# Tuning the in-plane stress of BAs (zinc blende) by biaxial strain in the (111) plane

To find the biaxial strain in the (111) plane that gives BAs (zinc blende) an in-plane stress of -8.52 GPa (within 0.80 GPa), we ran a series of PET-OMAD-S calculations in UPET 0.3.1. Only the settings -2.4, -1.2, +1.2 and +2.4 % can be used here, so any value in between has to be judged from these runs.

A first calculation at -1.2 % returns -4.21 GPa. At this point the result is too high. It is known that more stretching needs more tensile stress. Following that, the next run uses -2.4 %, and the value there is -8.81 GPa. That result is close enough to the target, and the search ends.